The aim is to find, among 8 crystals of space group I-42d that contain antimony, one with a density of 4.0 g/cm³, to within 0.1 g/cm³. Candidates are calculated one after another with PET-OMat-S, using UPET 0.3.1.

The mean atomic mass of each candidate is already known and is listed below.

```
candidate  mean atomic mass (u)
ZnGeSb2                    95.4
ZnSiSb2                    84.2
In2SbAs                   106.6
MgSiSb2                    74.0
ZnSnSb2                   106.9
CdSnSb2                   118.7
GeSnSb2                   108.7
InAlSb2                    96.3
```

The choice is guided by a trend seen earlier for crystals of space group I-42d that contain antimony. Those with a higher mean atomic mass mostly show a higher density. The first candidate is ZnSiSb2, with a density of 4.9 g/cm³. Above the target. Next is MgSiSb2, with a mean atomic mass of 74.0 u, which is lower. The calculation gives 4.0 g/cm³. Since this lies within the tolerance, the search ends with this crystal.